Selecting by minimum direct gap among crystals of three elements

Among 10 crystals of three elements, I wanted to find one with a minimum direct gap of 2.3 eV, allowing 0.1 eV. Rather than calculating all of them, I computed the minimum direct gap with LDA in CP2K 2026.2 for one candidate after another. The crystal structures used here had previously been relaxed with PBE. The table below gives the mean atomic mass of every candidate, which was known before the search began.

\begin{tabular}{lrr}
\hline
candidate & structure & mean atomic mass (u) \\
\hline
Al2GaN3 & P3m1 & 27.6 \\
ScGaO3 & C2/m & 32.5 \\
GaAlN2 & R-3m & 31.2 \\
YGa2N3 & P-3m1 & 45.1 \\
Sc5InN6 & Cmmm & 35.3 \\
Al3Ga3Fe2 & P2/m & 50.2 \\
La2MgO4 & I4/mmm & 52.3 \\
Mg3Zn5O8 & Imm2 & 33.0 \\
AlGa2P3 & P3m1 & 43.2 \\
AlIn5P6 & Pm & 65.6 \\
\hline
\end{tabular}

Among crystals of three elements, a higher mean atomic mass has mostly gone together with a smaller minimum direct gap in earlier results, and I let this guide my choice.

1. A first calculation, for Sc5InN6, gives 0.4 eV.
2. This is too low, so I turned to a crystal with a lower mean atomic mass: Al2GaN3, whose mean atomic mass is 27.6 u. It gives 2.8 eV.
3. The straight line through the previous two points meets the target at a mean atomic mass near 29.2 u. I chose GaAlN2, at 31.2 u, as the nearest remaining candidate and found 2.3 eV.

That matches the target of 2.3 eV, and the search among the crystals is complete.